At what pressure does the mean nearest-neighbour distance of YTaO4 (P-4m2) reach 2.1021 Å, to within 0.0004 Å? We answer this with calculations using PW91 in Quantum ESPRESSO 7.5. Only the settings 0, 3, 6 and 12 GPa are open to calculation, so the search proceeds over this list alone.

Starting at 0 GPa, we find 2.1028 Å. At this stage the value is too high. It is known that pressure usually brings the atoms closer together, and so the setting 6 GPa should bring the value closer to the target. The run gives 2.0989 Å.

The target therefore lies between the results at 0 GPa and 6 GPa, so the next run is at 3 GPa, which lies between them. It gives 2.1019 Å. This is within the tolerance of the target, so the search ends here.